Goal: one of 8 crystals of space group C2/m with an effective hole mass of 1.557 mₑ, within 0.070 mₑ. Candidates are calculated singly with GLLB-SC in GPAW 26.7.0. The crystal structures used here had been relaxed beforehand with r2SCAN. I list below the known band gap of the candidates, as obtained in earlier calculations.

```json
[
  {"candidate": "SiSn3O8", "band gap (eV)": 3.529},
  {"candidate": "Sc3AlN4", "band gap (eV)": 1.653},
  {"candidate": "Mg2ZnCdSe2S2", "band gap (eV)": 1.581},
  {"candidate": "HfTi3O8", "band gap (eV)": 3.974},
  {"candidate": "AlIn3N4", "band gap (eV)": 1.391},
  {"candidate": "ZrSi2GeO8", "band gap (eV)": 5.883},
  {"candidate": "Ti4Pb2O9F2", "band gap (eV)": 4.134},
  {"candidate": "Ge3SnO8", "band gap (eV)": 3.219}
]
```

For crystals of space group C2/m, earlier results link a larger band gap to a larger effective hole mass in most cases. I pick candidates with this in mind.

My first run is for Ge3SnO8, and the result is 1.456 mₑ.

Too low, so I move to a larger band gap and pick HfTi3O8 (3.974 eV). The result is 2.408 mₑ.

A linear estimate from the last two results gives a band gap of roughly 3.299 eV. The closest remaining candidate is SiSn3O8 (3.529 eV), which yields 1.770 mₑ.

I did not find a suitable crystal. Based on the results and the guiding rule, the target of 1.557 mₑ calls for a band gap between 3.219 eV and 3.529 eV, and the candidates not yet computed all lie outside that range. Over three runs, the closest result was for Ge3SnO8, with 1.456 mₑ.